## A target band gap among crystals that contain sulfur

Target: a band gap of 0.96 eV, within 0.06 eV, among 11 crystals that contain sulfur. Candidates are computed in turn with GLLB-SC in GPAW. Before these calculations, the crystal structures had been relaxed with r2SCAN.

Below, the mean atomic mass of each candidate, known in advance.

```
candidate           mean atomic mass (u)
Cd6TeSe3S2 (Pm)                       92
Tl3AsSeS2 (Cm)                       119
Pb8Se5S3 (P2/m)                      134
Mg2ZnHgTe3S (Pmm2)                    91
BaCu2S2 (I4/mmm)                      66
ZnCd2SeS2 (Imm2)                      72
Pb3Te2S (I4/mmm)                     151
CdS (NiAs type)                       72
TiSnS4 (P222_1)                       49
Zn3CdSeS3 (P3m1)                      60
MgPbS2 (Pmmn)                         74
```

Since a higher mean atomic mass has mostly meant a smaller band gap for crystals that contain sulfur in earlier results, the next candidate is picked by its mean atomic mass. The first candidate, BaCu2S2, gives 2.06 eV. This is too high. The next candidate should have a higher mean atomic mass. Tl3AsSeS2, at 119 u, gives 2.06 eV. To come down, the next choice is Pb3Te2S, whose mean atomic mass of 151 u is higher. It gives 0.92 eV. With this result the search has found its crystal, after three runs.